The minimum direct gap of crystals of space group Imma: looking for a match

We search 14 crystals of space group Imma for a minimum direct gap of 5.277 eV, allowing 0.200 eV either way. One candidate at a time, the minimum direct gap is calculated with PBE in VASP. For each candidate, the mean nearest-neighbour distance is already known from earlier calculations. The values are collected in the following table.

| candidate | mean nearest-neighbour distance (Å) |
|---|---|
| TiSnO3 | 2.093 |
| Si5Ge2 | 2.385 |
| MgF2 | 1.923 |
| Si2GeN4 | 1.838 |
| ZnSiH6 | 1.621 |
| InGaZnO4 | 2.051 |
| SrZrO3 | 2.193 |
| SiO2 | 1.617 |
| SrTiO3 | 2.106 |
| BaSnO3 | 2.260 |
| Hg2TeS | 2.515 |
| TaNbO5 | 1.943 |
| Sc2AlInN4 | 2.183 |
| Cd2SnO4 | 2.146 |

We can use what earlier results tell us about crystals of space group Imma. In these, the ones with a larger mean nearest-neighbour distance mostly have a smaller minimum direct gap, and this steers the search. We begin with ZnSiH6, which gives 2.405 eV. The value lies below the target, so we turn to SiO2, whose mean nearest-neighbour distance of 1.617 Å is smaller. It comes out at 5.381 eV. So this crystal is the one we were searching for, and we can stop here.